## GeSnO4 (Cmmm): the strain along [100] under uniaxial stress needed for a wanted density

Using LDA in CP2K 2026.2, I look for the strain along [100] under uniaxial stress at which GeSnO4 (Cmmm) reaches a density of 6.67 g/cm³, within 0.01 g/cm³. The settings I can compute are limited to 0, +1.5, +3 and +4.5 %.

At 0 %, the result is 6.81 g/cm³.

Result so far: too high. It is known that stretching a crystal usually lowers its density, which points to +3 %. That run gives 6.67 g/cm³.

It matches the target of 6.67 g/cm³ within the tolerance. Search complete.